The question is which of 10 crystals of space group R3 reaches a Debye temperature of 495.27 K, to within 8.00 K. Each candidate is calculated in turn using MACE-MPA-0+D3(BJ) in MACE.

Earlier calculations provide the mean nearest-neighbour distance of each candidate, as listed below.

<table>
<tr><th>candidate</th><th>mean nearest-neighbour distance (Å)</th></tr>
<tr><td>YAlGa2O6</td><td>1.9499</td></tr>
<tr><td>ScGa2InO6</td><td>1.9735</td></tr>
<tr><td>Li2SnTeO6</td><td>1.9592</td></tr>
<tr><td>RbLiNb2O6</td><td>2.0115</td></tr>
<tr><td>YGaIn2O6</td><td>2.0730</td></tr>
<tr><td>ScAl2GaO6</td><td>1.9017</td></tr>
<tr><td>CaCdSn2O6</td><td>2.1066</td></tr>
<tr><td>LaGaIn2O6</td><td>2.0785</td></tr>
<tr><td>AlFeBi2O6</td><td>2.0210</td></tr>
<tr><td>ScGa5N6</td><td>1.9524</td></tr>
</table>

The choice was guided by earlier results for crystals of space group R3, among which those with a larger mean nearest-neighbour distance mostly have a lower Debye temperature.

The first calculation, for RbLiNb2O6, gives 304.80 K. Because this is too low, we move to a smaller mean nearest-neighbour distance and calculate ScAl2GaO6, whose mean nearest-neighbour distance is 1.9017 Å. This gives 743.23 K. A straight line through the last two results suggests a mean nearest-neighbour distance near 1.9638 Å. Of those remaining, Li2SnTeO6 (1.9592 Å) is closest, and it gives 586.98 K. From a straight line through the last two results, the target should lie at a mean nearest-neighbour distance of about 1.9929 Å. ScGa2InO6, at 1.9735 Å, is the nearest of those left and gives 526.89 K. The closest result in this search was 526.89 K for ScGa2InO6. Based on the rule used and on all results so far, the wanted crystal needs a mean nearest-neighbour distance between 1.9735 Å and 2.0115 Å, and none of the remaining candidates has one. The search therefore ends without finding it.